At which strain along [1-100] under uniaxial stress does the minimum direct gap of WMoTe3S (P3m1) come to 0.737 eV, within 0.010 eV? This question is answered here with GLLB-SC calculations in GPAW 26.7.0. Before these calculations, the structures of the crystals had been relaxed with a different method, rVV10. Only the settings -2, -1, 0, +1 and +2 % were available for the runs.

I started with a run at -1 %, which gives 0.857 eV. Because the value is too high and the direction is not yet known, the next run was made at 0 %, and it gives 0.797 eV. Drawing a straight line through the last two results, the target would be reached at about +1.0 %. The closest setting available is +1 %, and it gives 0.737 eV. This is close enough to the target of 0.737 eV, so the search ended after three runs.